Searching films with (010) faces that contain silicon for a target surface energy

Among 17 films with (010) faces that contain silicon, one with a surface energy of 1.97 J/m² is sought, within 0.05 J/m². The candidates are calculated one by one with PBE in the unnamed plane-wave code. Earlier calculations give the mean nearest-neighbour distance for every candidate. They are listed here.

```
candidate         crystal structure    film  mean nearest-neighbour distance (Å)
NiPdSiGe(010)                P2_1/m   6.9 Å                                2.315
Ni3PdSi4(010)                P2_1/m   6.8 Å                                2.267
Si3Ge3Sn2C2(010)                 Cm   3.8 Å                                2.046
ZrTiSi2(010)                 Pmn2_1  20.3 Å                                2.531
HfTiSi2(010)                 Pmc2_1   5.1 Å                                2.518
ZrHfSi2(010)                 Pmc2_1  15.9 Å                                2.582
TiPtSi(010)                    Pnma   7.6 Å                                2.466
TiSi(010)                      Pnma   3.6 Å                                2.489
WMoSi3Ge(010)                  Amm2   9.2 Å                                2.546
W2Si3Ge(010)                   Amm2   4.6 Å                                2.570
TiPtSi2(010)                 Pmc2_1   9.4 Å                                2.420
SnSiO4(010)                    Cmmm  16.3 Å                                1.860
TiSi2(010)                     Immm   5.1 Å                                2.600
Ga2SiGeO7(010)                   Cm   8.1 Å                                1.748
PdPtSiGe(010)                P2_1/m   7.2 Å                                2.416
HfVSi4(010)                    Amm2   5.4 Å                                2.497
SiGe2Sn3C6(010)                  Cm   5.1 Å                                1.888
```

Candidates are chosen with one trend in mind. In earlier results for films with (010) faces that contain silicon, those with a larger mean nearest-neighbour distance mostly show a higher surface energy.

Candidate one is ZrHfSi2(010). Its calculated surface energy is 2.28 J/m². This lies above the target. Next is PdPtSiGe(010), whose mean nearest-neighbour distance is smaller, at 2.416 Å. Its result is 1.21 J/m². By a straight line through the last two results, the target lies near a mean nearest-neighbour distance of 2.534 Å. The next candidate is ZrTiSi2(010), with 2.531 Å. It gives 2.41 J/m². From a straight line through the last two results, the mean nearest-neighbour distance should be about 2.489 Å. TiSi(010), with 2.489 Å, is the nearest one left. It gives 1.94 J/m². TiSi(010) gives 1.94 J/m², which meets the target.